The task was to find the pressure at which the lattice parameter a of GeSn (zinc blende) reached 6.007 Å, within 0.010 Å. This was determined with PBE calculations in Quantum ESPRESSO 7.5. The calculations could be set up at 0, 1.5, 3, 4.5 and 6 GPa and at no other settings.

The first run, at 0 GPa, gave 6.211 Å.

It was known that pressure usually shortens the lattice parameters. As the current value was too high, the search moved to 1.5 GPa, which gave 6.146 Å.

The last two runs, joined by a straight line, indicated about 4.7 GPa. At 4.5 GPa, the closest available, the result was 6.044 Å.

A straight line through the last two runs reached the target at about 5.6 GPa. The nearest available setting was 6 GPa, which gave 6.001 Å.

The tolerance was met, and the search ended here.